# The change in volume per atom of HfSeS (C2/m) as a function of pressure: locating the target

This part of the work searches over pressure for HfSeS (C2/m) until its change in volume per atom matches −11.685 % to within 0.400 %, using rev-vdW-DF2 calculations in CP2K 2026.2. For now, the set of settings we can run is limited to 1.5, 3, 4.5 and 6 GPa.

First up is the run at 4.5 GPa, which gives −9.377 %. That is too high, and one run doesn't tell us which way to go, so we tried 1.5 GPa next. It gives −4.074 %. A linear estimate from the last two runs points to about 5.8 GPa. The nearest available setting is 6 GPa, and it gives −11.410 %. This is close enough to the target of −11.685 %, and we stop after three runs.

For reference, the full set of runs follows in the order they were carried out.

| pressure (GPa) | change in volume (%) |
|---|---|
| 4.5 | −9.377 |
| 1.5 | −4.074 |
| 6 | −11.410 |